A search among crystals that contain aluminium for a crystal with a given formation energy

Which of 16 crystals that contain aluminium has a formation energy of -0.2262 eV/atom, within 0.0300 eV/atom? We calculate the formation energy one candidate at a time with PBE+D4 in CP2K 2026.2. Earlier calculations provide the mean nearest-neighbour distance for every candidate, as summarised below.

```
candidate	mean nearest-neighbour distance (Å)
Al3Ga4Sb3N4 (Cm)	2.1002
AlIn2Sb2N (P3m1)	2.3870
Al2GaInSb4 (Pm)	2.6782
AlInSbAs (Pmm2)	2.5880
Al2GaInN4 (Pm)	1.9237
Al2SbP (Pmn2_1)	2.4322
Al7GaAs8 (Pm)	2.4583
Al3Ga4P3N4 (Cm)	2.0168
AlGa2In3As6 (P31m)	2.5099
Al2In2BiSbAs2 (Pmm2)	2.6025
Al3SbAs2 (I-4m2)	2.5049
Al2SeS (P-6m2)	2.3825
Al4TeSe2S (P3m1)	2.4744
AlGa7As7P (Cm)	2.4329
AlGa2SbAs2 (Imm2)	2.5061
Al3Ga2InAs6 (Cm)	2.4696
```

Previous results for crystals that contain aluminium suggest that their formation energy mostly rises with the mean nearest-neighbour distance, being higher where the mean nearest-neighbour distance is larger. This relation guided which candidates were tried.

For the first candidate, AlGa7As7P, the calculation gives -0.3252 eV/atom. The value falls short of the target, so the next candidate has a larger mean nearest-neighbour distance. This is AlGa2SbAs2, with 2.5061 Å, and it gives -0.2322 eV/atom. With -0.2322 eV/atom, AlGa2SbAs2 meets the target of -0.2262 eV/atom, and the search ends after two runs.